Among 12 crystals of the CsCl type, we look for one with a density of 14.5 g/cm³ ± 0.4 g/cm³. Candidates are calculated one by one with PET-OMat-S in UPET. The table lists the known mean atomic mass of each candidate.

| candidate | mean atomic mass (u) |
|---|---|
| MnPt | 125.0 |
| ZrZn | 78.3 |
| MnW | 119.4 |
| CdO | 64.2 |
| HgO | 108.3 |
| CsCl | 84.2 |
| MgCd | 68.4 |
| NaIn | 68.9 |
| AlFe | 41.4 |
| ZnO | 40.7 |
| ZnFe | 60.6 |
| LiPt | 101.0 |

Since earlier results for crystals of the CsCl type mostly pair a higher mean atomic mass with a higher density, the search is guided by the mean atomic mass.

The search starts with HgO, which gives 12.9 g/cm³. Too low, so next a crystal with a higher mean atomic mass: MnW, at 119.4 u. It gives 14.7 g/cm³. The search is over: this is the crystal sought. Total: two runs.